Which pressure gives MgIn2O4 (spinel) the wanted volume per atom

This entry records a search over pressure for MgIn2O4 (spinel). The target is a volume per atom of 11.72 Å³, within 0.05 Å³, and each run is a PBEsol calculation in VASP 6.6.1. The available runs cover 0, 5, 10 and 15 GPa and nothing in between.

The run at 10 GPa comes out at 12.05 Å³.
With the value too high, I used what is known from physics: pressure lowers the volume per atom. That pointed me to 15 GPa, and the run gave 11.75 Å³.
This lies close enough to the target of 11.72 Å³, and I stopped after two runs.